At which pressure does the lattice parameter c of WMoO6 (P2_1/m) come to 6.527 Å, to within 0.007 Å? This question is addressed through PBEsol calculations carried out in SIESTA 5.4.2. Runs are possible at 0, 4, 8 and 12 GPa and at no other settings.

The initial run was made at 12 GPa and produced 6.487 Å. Because pressure usually shortens the lattice parameters, a value that is too low indicates which side of the range to pursue. The run at 4 GPa was chosen on that basis and yields 6.571 Å.

A straight line through the last two runs reaches the target at about 8.2 GPa. The nearest available setting is 8 GPa, which gave 6.526 Å. This value agrees with the target of 6.527 Å within the tolerance, and the search ends here.